It is to be determined which of 11 crystals of three elements reaches a minimum direct gap of 2.4 eV, with a tolerance of 0.1 eV. The calculations are run one candidate at a time in FLEUR, with WC. All structures had been relaxed beforehand, with r2SCAN.

The mean atomic mass is already known for each candidate and is listed below.

```
candidate	structure	mean atomic mass (u)
YAl3O6	R3	26.58
Rb2SeCl6	Fm-3m	51.40
TaIrSi	half-Heusler	133.75
MgGeO3	Cmcm	28.99
InAlN2	C2/m	42.45
CaAl2C2	P-3m1	23.61
NaGaSe2	R-3m	62.66
SiGe5N8	R-3m	35.95
K3SF	Pm-3m	33.67
YGa5N6	P-3m1	43.46
Ca2AuP	Heusler	77.03
```

Previous calculations on crystals of three elements mostly show a smaller minimum direct gap for those with a higher mean atomic mass. The search was guided accordingly.

InAlN2 is calculated first, and its minimum direct gap comes out as 1.9 eV. Too low a value is found, so the search moves to a lower mean atomic mass. For MgGeO3, with 28.99 u, 2.9 eV is obtained. Fitting a straight line to the last two results gives a mean atomic mass of about 35.72 u. So SiGe5N8 is next, at 35.95 u. Its result is 2.1 eV. The linear estimate from the last two results is a mean atomic mass of about 33.34 u. The remaining candidate nearest to that is K3SF, at 33.67 u, and it gave 2.4 eV. This crystal is therefore the one that was sought, and the search ends after four runs.